The biaxial strain in its plane at which the band gap of ZrTiSnSe6 (single layer) reaches 0.31 eV, within 0.01 eV, is determined from PBE calculations performed with GPAW 26.7.0. The geometries used here were obtained from an earlier relaxation with r2SCAN. Calculations were restricted to -1.2, 0, +1.2 and +2.4 %.

An initial run at +2.4 % yields 0.45 eV. The value from the first run at an extreme setting was found to be too high, which left settings on one side only. 0 % was taken next and gave 0.31 eV. With this value, the target of 0.31 eV is reached within the tolerance after two runs, and the search was stopped.